The task is to find, among 8 crystals that contain phosphorus, a crystal with a density of 3.1 g/cm³, within 0.1 g/cm³. Each candidate is calculated in turn with PBEsol+D4 in VASP. The table below gives the known mean atomic mass of each candidate.

| candidate | structure | mean atomic mass (u) |
|---|---|---|
| GaP | zinc blende | 50 |
| BP | zinc blende | 21 |
| GaP | wurtzite | 50 |
| MgGeP2 | I-42d | 40 |
| BPO4 | I-4 | 18 |
| InP | rock salt | 73 |
| LaP | rock salt | 85 |
| TaP | I4_1md | 106 |

We let earlier results for crystals that contain phosphorus guide the choice. In those, the ones with a higher mean atomic mass mostly have a higher density.

Our first calculation is for BPO4, and it gives a density of 2.8 g/cm³. With the result below the target, the next choice is BP, which has a higher mean atomic mass of 21 u. Its result is 3.1 g/cm³. That meets the target of 3.1 g/cm³, and this crystal is the one we were after.